**Uniaxial stress of TiNbAl2Co4 (Pmm2) as a function of strain along [001] under uniaxial stress**

At which strain along [001] under uniaxial stress does the uniaxial stress of TiNbAl2Co4 (Pmm2) reach -1.23 GPa, within 0.20 GPa? Calculations with PET-OMat-S in UPET are used to find out. The available settings are limited to -2, -1, +1 and +2 %.

Run one is at +2 % and comes out at 2.13 GPa.

The value so far is too high. Since more stretching needs more tensile stress, the next run uses -1 %, which gives -1.12 GPa.

This result is within tolerance, and the search is done.